**Finding a target minimum optical phonon frequency among crystals of space group P3m1**

We search 10 crystals of space group P3m1 for a minimum optical phonon frequency of 100.89 cm⁻¹, within 3.00 cm⁻¹, calculating one candidate at a time with PET-OMat-S in UPET.

The table lists the bulk modulus of every candidate, taken from earlier calculations.

\begin{tabular}{lr}
\hline
candidate & bulk modulus (GPa) \\
\hline
AlIn5As3N3 & 71.37 \\
Mg2Cd4Te3S3 & 41.51 \\
Mg3Cd3TeS5 & 48.79 \\
Zn3Cd5SeS7 & 55.19 \\
Al3Ga2InSb6 & 42.99 \\
Al6NiPt3 & 145.01 \\
ZrHfTaN3 & 269.35 \\
Mg6TeSe4S & 43.19 \\
NiPt2Rh & 221.75 \\
TiTaCo9W & 218.16 \\
\hline
\end{tabular}

For crystals of space group P3m1, earlier results link a higher bulk modulus to a higher minimum optical phonon frequency in most cases. We let this steer the search.

We start with Al3Ga2InSb6, whose minimum optical phonon frequency comes out at 25.96 cm⁻¹. The value is too low. Next comes ZrHfTaN3, whose bulk modulus of 269.35 GPa is higher, and it gives 99.11 cm⁻¹. The result lies within the tolerance of the target, which makes this the crystal we seek.